Among 10 crystals that contain antimony, a crystal with a density of 7.1 g/cm³, within 0.1 g/cm³, was sought. Candidates were calculated one after another with rev-vdW-DF2 in VASP.

The known values of mean atomic mass for the candidates were:

```
candidate	structure	mean atomic mass (u)
CuGeSb2Se5	P3m1	86.1
BiSbSe3	R3m	113.5
VSb2S6	R3	54.1
BiSbTe3	R3m	142.7
PbBiSbSe4	R3m	122.0
AlBSb2	Pmma	70.3
Ga2SbF	P-6m2	70.1
BSbN2	Amm2	40.1
BiSbS3	R3m	85.4
SbF5	P6_3/mmc	36.1
```

Since earlier results for crystals that contain antimony had mostly paired a higher mean atomic mass with a higher density, this relation was used to pick the next candidate.

The first candidate, SbF5, gave a density of 3.6 g/cm³. The result fell short of the target, and PbBiSbSe4, whose mean atomic mass was 122.0 u, was chosen for its higher mean atomic mass. It gave 7.1 g/cm³. With this result, the crystal that had been sought was found after two runs.